The question here is at which strain along [100] under uniaxial stress the density of GaInP2 (Pmn2_1) reaches 4.543 g/cm³, within 0.005 g/cm³, and calculations with PBEsol in VASP are used to answer it. At our disposal are runs at the settings -2, -1, 0, +1 and +2 % and at no others, and it is within this set that the answer has to be found.

The first run, at +2 %, gives 4.486 g/cm³. It is known that stretching a crystal usually lowers its density. With the current value too low, this fixes the side on which the search must continue, and the run with +1 % returned 4.507 g/cm³. A linear estimate from the last two results places the target at about -0.7 %, so the next run is made at -1 %, the closest setting available, and gives 4.553 g/cm³. The results at -1 % and +1 % enclose the target, and the run at 0 %, between these settings, gives 4.529 g/cm³. The search ends without a setting that meets the tolerance. The neighbouring settings -1 % and 0 % give results on either side of 4.543 g/cm³, but neither lies close enough to it. The nearer of the two is -1 %, with 4.553 g/cm³, and a straight line between the two results reaches 4.543 g/cm³ at about -0.6 %.